**A target formation energy among crystals of space group C2/m**

Search among 11 crystals of space group C2/m for a formation energy of -1.6736 eV/atom, within 0.0700 eV/atom. Each candidate is calculated separately with PBEsol+D3, using SIESTA 5.4.2. The table below gives the known mean atomic mass of each candidate.

```
candidate   mean atomic mass (u)
Al2O3                      20.39
Sb4Se3S3                   82.01
Ca6Si2SO                   34.47
LiAsI4                     98.24
MgZnCl4                    38.58
MgCdCl4                    46.42
Sb4Te3Se3                 110.68
In4Se3S                    91.03
SiGe3O8                    31.16
Sr2Sb2S3O2                 60.77
LiAsBr4                    66.91
```

Among crystals of space group C2/m, a higher mean atomic mass has mostly gone with a higher formation energy in earlier results. The search uses this as a guide.

First candidate: In4Se3S, with -0.5498 eV/atom.

Too high. Next is a crystal with a lower mean atomic mass, namely MgCdCl4 (46.42 u), which gives -1.6516 eV/atom.

This crystal meets the target -1.6736 eV/atom within the tolerance, so it is the one sought. The search ends after two runs.